The aim was to find the share of Mg replaced by Zn at which the lattice parameter a of Mg2SiGeN4 (Pc) reached 5.1535 Å, within 0.0020 Å. This was answered with PBE calculations in VASP. No runs were possible between or beyond the listed settings, which were 0, 25, 50, 75 and 100 %.

The search began at 50 %, which gave 5.1468 Å. The value was too low. With only one run, the direction was unknown, so a second run followed at 75 %, giving 5.1580 Å. Results for 50 % and 75 %, neighbouring settings, fell on either side of 5.1535 Å, both outside the tolerance, so no setting was found. The result for 75 %, 5.1580 Å, was the closest. On a straight line between the two results the target would be reached at about 65 %.